At which biaxial strain in the (0001) plane does the band gap of Li2ZrTeO6 (R3) reach 5.22 eV, within 0.01 eV? We answer this with PBE0 calculations in the unnamed code. Structural relaxation was done separately, with PBE. Runs can be performed at -1.6, -0.8, 0, +0.8 and +1.6 %, but not at any intermediate setting.

The first calculation, at 0 %, yields 5.32 eV. Too high so far. To see which way to move, we add a run at +1.6 %, giving 5.23 eV. This lies within the tolerance, which completes the search.